Calculations with PET-OMat-S+D3(BJ) in UPET were used to determine at which strain along [001] under uniaxial stress the density of Bi2SeO2 (I4/mmm) came to 9.625 g/cm³, within 0.008 g/cm³. Runs could be performed only at -2.4, -1.6, -0.8 and 0 %.

At 0 %, the first run gave 9.571 g/cm³. The result up to this point had been too low. As stretching a crystal usually lowers its density, −1.6 % lay on the side that should correct this, and it gave 9.653 g/cm³. A linear estimate from the last two runs put the target at about −1.05 %, so the next run was made at the nearest available setting, −0.8 %. It gave 9.620 g/cm³. That value was close enough to 9.625 g/cm³, and no further runs were made. In total the search took three runs.